At which pressure does CS2 (rutile) attain a minimum optical phonon frequency of 67 cm⁻¹, within 1 cm⁻¹? The question was addressed by a series of r2SCAN+rVV10 calculations in the unnamed plane-wave code. The runs are restricted to the settings 0, 0.5, 1, 1.5 and 2 GPa.

The search was started at 0 GPa, where a value of 57 cm⁻¹ was obtained. The first run was made at the extreme end of the available settings, and its result was too low. Only settings on one side therefore remain, and 1 GPa was taken next. It gave 74 cm⁻¹. A linear estimate from the last two results places the target near 0.59 GPa. The closest available setting is 0.5 GPa, which gave 66 cm⁻¹. The required value of 67 cm⁻¹ is reproduced within the tolerance. No further settings were tried.